The goal is a crystal with an electron affinity of 5.85 eV, within 0.20 eV, from a pool of 12 films that contain oxygen. Calculations with LDA, run in VASP, check the candidates one by one. The following table lists the band gap of the candidates, known from earlier calculations.

| candidate | crystal structure | film | band gap (eV) |
|---|---|---|---|
| ZnSnO3(001) | C2/m | 17.4 Å | 1.44 |
| Ta2O5(010) | Cmmm | 6.5 Å | 1.86 |
| Sc2Si2O7(110) | C2/m | 15.1 Å | 4.11 |
| HfO2(100) | – | 9 Å, Hf at the surface | 3.26 |
| TaNbO5(100) | Pmn2_1 | 3.8 Å | 2.72 |
| LuScO3(11-20) | P3m1 | 6.9 Å | 2.98 |
| ZrHfO4(100) | Pmmn | 3.5 Å | 3.56 |
| MgZn3O4(11-20) | P3m1 | 6.4 Å | 1.80 |
| LiAsO3(11-20) | R-3 | 7.2 Å | 2.83 |
| Ga2O3(001) | C2/m | 22.3 Å | 1.25 |
| HfGeO4(100) | Cmmm | 9.7 Å | 0.77 |
| Mg3ZnO4(11-20) | P3m1 | 4.8 Å | 2.32 |

A pattern from earlier results for films that contain oxygen helps here: those whose band gap is larger mostly have an electron affinity that is smaller.

1. The search starts with TaNbO5(100), whose electron affinity turns out to be 4.31 eV.
2. That is too low, so the next candidate should have a smaller band gap: MgZn3O4(11-20), at 1.80 eV. It gives 4.33 eV.
3. The result lies below the target. We move to a crystal with a smaller band gap, HfGeO4(100) (0.77 eV), and get 7.20 eV.
4. A straight line through the last two results puts the target at a band gap of about 1.25 eV. Of the crystals left, Ga2O3(001) comes nearest, at 1.25 eV, and gives 5.82 eV.

That matches the target of 5.85 eV within the tolerance, so the search ends with this crystal.